Here's the question: at which biaxial strain in the (0001) plane does the band gap of In2SeS (P-6m2) reach 0.16 eV, to within 0.03 eV? We answer it with LDA calculations in FLEUR MaX-R8.1. Before any of these calculations, the crystal structures had been relaxed with r2SCAN+D3(BJ), which is another method. Our options for the calculation are -1, 0, +1 and +2 %. Any answer has to be one of these.

At 0 %, the first calculation comes out at 0.35 eV. Too high, then. With a single point there's no telling which direction helps, so we try +1 % and get 0.17 eV. Here the result is inside the tolerance, and the search is done after two runs.